# Worked example: choosing from crystals of three elements by mean nearest-neighbour distance

Worked exercise: from a list of 11 crystals of three elements, identify one with a mean nearest-neighbour distance of 2.2506 Å, give or take 0.0400 Å. The calculations use PBEsol in the unnamed code and are done one by one. The known mean atomic masses of the candidates are these.

<table>
<tr><th>candidate</th><th>structure</th><th>mean atomic mass (u)</th></tr>
<tr><td>CdAgN</td><td>P-6m2</td><td>78.10</td></tr>
<tr><td>HfVO4</td><td>P2_1/c</td><td>48.90</td></tr>
<tr><td>TiSiC</td><td>Cmmm</td><td>29.32</td></tr>
<tr><td>InAlN2</td><td>Pmc2_1</td><td>42.45</td></tr>
<tr><td>CuAsS</td><td>Pnma</td><td>56.84</td></tr>
<tr><td>K4Br3Cl</td><td>Im-3m</td><td>53.94</td></tr>
<tr><td>LaPd2Pt3</td><td>Cmmm</td><td>156.16</td></tr>
<tr><td>EuZrC4</td><td>C2/m</td><td>48.54</td></tr>
<tr><td>Cr3AgN</td><td>P-4m2</td><td>55.57</td></tr>
<tr><td>MgV2O6</td><td>C2/m</td><td>24.69</td></tr>
<tr><td>Ta3NbC4</td><td>Cmmm</td><td>85.47</td></tr>
</table>

Among crystals of three elements, a higher mean atomic mass has mostly gone with a larger mean nearest-neighbour distance in earlier results, and this guides which candidate to try.

1. For the first candidate, HfVO4, we obtain a mean nearest-neighbour distance of 1.9360 Å.
2. The target has not been reached, and so the next choice is CdAgN, with a higher mean atomic mass (78.10 u). This gives 2.1243 Å.
3. A linear estimate from the last two results points to a mean atomic mass of roughly 97.69 u. Among those not yet tried, Ta3NbC4 lies nearest with 85.47 u, and we obtain 2.2143 Å.

Ta3NbC4 meets the target with 2.2143 Å, after three runs.